# Finding the biaxial strain in its plane that gives GeSe (single layer) the right mean nearest-neighbour distance

This search looks for the biaxial strain in its plane that brings the mean nearest-neighbour distance of GeSe (single layer) to 2.5056 Å, to within 0.0005 Å, using PBEsol in VASP. Because runs can only be performed at -1.5, 0, +1.5 and +3 %, the question comes down to choosing among these settings.

To begin with, a run at 0 % gives 2.5030 Å. That is too low, but a single run does not reveal which way to go, so a second run follows at -1.5 %. It gives 2.5055 Å. The run at -1.5 % gives 2.5055 Å, close enough to 2.5056 Å. The search is complete.